Finding the biaxial strain in the (001) plane at which KLaTi2O6 (I-42m) reaches a target density

Question: what biaxial strain in the (001) plane gives KLaTi2O6 (I-42m) a density of 5.34 g/cm³, within 0.01 g/cm³? The runs below use PBEsol as implemented in the unnamed plane-wave code. Runs are available at -1.5, 0, +1.5 and +3 % and at no other settings.

Run one, at 0 %: 5.25 g/cm³. So far the result is too low. Because stretching a crystal usually lowers its density, the next run used -1.5 %. It gives 5.34 g/cm³. The value is close enough to 5.34 g/cm³, so I end the search after two runs.